The biaxial strain in the (001) plane at which the phonon-limited electron mobility at 300 K in the strained plane of Cd2SeS (P-4m2) reaches 558.48 cm²/(V s), within 0.70 cm²/(V s), was determined by calculations with PBEsol in Quantum ESPRESSO 7.5. The mobility also draws on other calculations: HSE06 bands from VASP, and GGA electron–phonon couplings from Quantum ESPRESSO. The settings at which runs are possible are limited to -2.4, -1.6, -0.8 and 0 %.

A first run was made at 0 % and gave 544.03 cm²/(V s). Since the first run already used an extreme setting and its value came out too low, the search could only continue in one direction. The next run was made at -0.8 %, which gave 544.59 cm²/(V s). Going further in the same direction, a run at -2.4 % was made, giving 558.25 cm²/(V s). The tolerance is met by this value, so the search was concluded.